The search covers 9 films with (11-20) faces and seeks a surface energy of 1.0 J/m², within 0.1 J/m², using HSE06 in the unnamed code for one candidate after another. The following table gives the mean nearest-neighbour distance of each candidate from earlier calculations.

| candidate | crystal structure | film | mean nearest-neighbour distance (Å) |
|---|---|---|---|
| CaSnO3(11-20) | R-3 | 8.3 Å | 2.0666 |
| In4AsP3(11-20) | P3m1 | 6.3 Å | 2.5379 |
| Zn2Cd3Te3S2(11-20) | R3m | 8.5 Å | 2.5377 |
| ZnSiO3(11-20) | R-3 | 9.5 Å | 1.7650 |
| CuScO2(11-20) | R-3m | 6.4 Å | 1.8694 |
| Mg2CdHgTe4(11-20) | P3m1 | 11.4 Å | 2.7702 |
| Pb5Te3Se2(11-20) | R-3m | 4.5 Å | 2.9258 |
| Zn4CdTeSe4(11-20) | R3m | 6.1 Å | 2.4650 |
| SrTa2O6(11-20) | P-31m | 7.9 Å | 1.9708 |

The search relies on a trend from earlier results for films with (11-20) faces: where the mean nearest-neighbour distance is larger, the surface energy is mostly lower.

A calculation for ZnSiO3(11-20), the first candidate, gives a surface energy of 1.2 J/m². The result exceeds the target. The search moves to a larger mean nearest-neighbour distance and takes SrTa2O6(11-20) (1.9708 Å), which gives 1.0 J/m². This matches the target of 1.0 J/m², and the search ends after two runs.